Calculations with PET-MAD-S 1.6 in UPET search 13 crystals of space group P2/m that contain selenium for a lattice parameter b of 4.58 Å, within 0.03 Å. One candidate is calculated at a time.

The table lists the candidates with their known mean atomic mass.

| candidate | mean atomic mass (u) |
|---|---|
| Ge2Sn4Te3Se3 | 103.32 |
| Sn4Pb2Te3Se3 | 125.75 |
| Ta2Se5 | 108.11 |
| Pb4TeSeS2 | 137.44 |
| GaInTeSe | 97.78 |
| Cd4Te2SeS | 101.98 |
| Cd3SeS2 | 80.05 |
| Ta2NbWSe8 | 105.87 |
| Pb4Te2SeS | 149.38 |
| KSc2AgSe4 | 69.10 |
| Sn4Te2SeS | 105.13 |
| MgInSe2I | 84.79 |
| Pb6Te5Se | 163.35 |

For crystals of space group P2/m that contain selenium, earlier results link a higher mean atomic mass with a larger lattice parameter b in most cases. The choice of the next candidate followed this rule.

The first calculation, for KSc2AgSe4, gives 3.91 Å. The value is too low. The search moves to a higher mean atomic mass. Sn4Pb2Te3Se3, with 125.75 u, gives 4.43 Å. A straight line through the last two results puts the target at a mean atomic mass of about 142.09 u. Of the remaining candidates, Pb4TeSeS2 comes nearest, with 137.44 u. It gives 4.37 Å. The result for Pb4TeSeS2 moved away from the target. This goes against the rule of thumb. The mean atomic mass is not all that counts. The search continues. We are below the target. We therefore move to a higher mean atomic mass. The candidate Pb4Te2SeS has 149.38 u and gives 4.47 Å. A straight line through the two latest results points to a mean atomic mass near 162.51 u. Pb6Te5Se has a mean atomic mass of 163.35 u, the closest among those left. The result is 4.59 Å. The crystal meets the condition. The search took five runs.